Using VASP 6.6.1 with PBEsol, we vary the pressure for CoSbS3 (P4mm) until its lattice parameter c comes to 5.16 Å, within 0.02 Å. We can run the calculation at 0, 2.5, 5 and 7.5 GPa, but not at any other setting.

A first run at 0 GPa yields 5.32 Å. The value so far is too high. Since pressure usually shortens the lattice parameters, the next run moves to 5 GPa. It gives 5.10 Å.

A straight line through the last two runs reaches the target at about 3.6 GPa. The nearest available setting is 2.5 GPa, which gives 5.19 Å. Neither 2.5 GPa nor 5 GPa meets the tolerance, although the target of 5.16 Å lies between their results and the two settings are neighbours. The closest result is 5.19 Å, from 2.5 GPa. Drawing a straight line between both results gives about 3.3 GPa for the target.